# Search for a target maximum zone-centre phonon frequency without LO shift among crystals of three elements

We looked for a maximum zone-centre phonon frequency without LO shift of 164.2 cm⁻¹, within 9.0 cm⁻¹, among 14 crystals of three elements. One candidate at a time was calculated with PET-OMAD-S in UPET. The following table lists the mean atomic mass, which is known for every candidate.

| candidate | mean atomic mass (u) |
|---|---|
| Ti2CuW3 (C2) | 118 |
| BaCaSi4 (P2/m) | 48 |
| CuAg2Sb (Pmn2_1) | 100 |
| LiCu2Si (Heusler) | 41 |
| In3SbS3 (R3c) | 80 |
| NbRhSi (half-Heusler) | 75 |
| SrCa4S5 (R-3m) | 41 |
| Ta4Si3Ge (Cmmm) | 110 |
| YGa2Pd (Cmmm) | 84 |
| MgScGe (P6_3/mmc) | 47 |
| W2Si3Ge (Cmmm) | 87 |
| Si2CN4 (P2_1/m) | 18 |
| Zn6TeSe5 (R3) | 76 |
| NaHgP (P6_3mc) | 85 |

For crystals of three elements, earlier results indicate that the maximum zone-centre phonon frequency without LO shift is mostly lower where the mean atomic mass is higher. The choice of candidates follows this trend.

We started with In3SbS3, which gave 302.1 cm⁻¹. To lower the result, the next candidate needed a higher mean atomic mass. CuAg2Sb, with 100 u, gave 168.2 cm⁻¹. It is therefore the crystal that was looked for. The search required two runs.